The aim here is to find the biaxial strain in the (001) plane at which the volume per atom of WMo (Cmme) equals 16.169 Å³ to within 0.006 Å³. The calculations use SevenNet-0 as implemented in SevenNet. Calculations are available only at -1.5, -0.75, 0, +0.75 and +1.5 %.

Beginning at -1.5 %, the calculation returns 16.047 Å³. It is known that stretching a crystal usually gives it more volume. Given a result that is too low, the search continued with 0 %, which gave 16.130 Å³. A straight line through the last two runs reaches the target at about +0.70 %. The nearest available setting is +0.75 %, which gives 16.157 Å³. The result approached the target but did not reach it. A further step to +1.5 % gives 16.172 Å³. This satisfies the tolerance around the target 16.169 Å³, and the search concludes after four runs.